Here I determine, with PBE calculations in SIESTA, the pressure at which VWO5 (I4mm) has a density of 4.47 g/cm³ within 0.02 g/cm³. Only the settings 0, 2.5, 5 and 7.5 GPa can be calculated here.

Starting at 0 GPa, I get 4.42 g/cm³.
The last result was too low. Since pressure raises the density, the target lies toward 5 GPa, and that run gave 4.59 g/cm³.
Drawing a straight line through the last two results, I expect the target at about 1.5 GPa. At 2.5 GPa, the nearest setting, I get 4.50 g/cm³.
The search ends without a match. The target, 4.47 g/cm³, falls between the results for the neighbouring settings 0 GPa and 2.5 GPa, and neither result is within the tolerance. My best run is 2.5 GPa, with 4.50 g/cm³. A linear estimate between the two gives about 1.6 GPa.

For reference, here are all of these runs in the order in which I carried them out.

```
pressure (GPa)  density (g/cm³)
0                          4.42
5                          4.59
2.5                        4.50
```